Picking one of the crystals of space group Immm that contain silicon by its density of states near the Fermi level

I was looking for one among 9 crystals of space group Immm that contain silicon with a density of states near the Fermi level of 0.09 states/eV per atom, to within 0.01 states/eV per atom. Each candidate was calculated in turn in VASP 6.6.1 using PBEsol. The geometries came from an earlier relaxation with PBE.

Here is the mean atomic mass for each candidate, which was known beforehand.

| candidate | mean atomic mass (u) |
|---|---|
| Co2IrSi6 | 53 |
| W2MoSi6 | 70 |
| Nb2MoSi6 | 50 |
| Ru2MoSi6 | 52 |
| Ta2MoSi6 | 70 |
| TiNbSi2 | 49 |
| Co2PtSi6 | 53 |
| NiRu2Si6 | 48 |
| Co2RuSi6 | 43 |

Earlier results for crystals of space group Immm that contain silicon showed that those with a higher mean atomic mass mostly had a lower density of states near the Fermi level, so I used that to guide the choice. I started with TiNbSi2, which gave 0.49 states/eV per atom. The result was above the target, so the next candidate needed a higher mean atomic mass. I chose W2MoSi6 (70 u), which gave 0.09 states/eV per atom. The result was within the tolerance, so the search among the crystals ended here after two runs.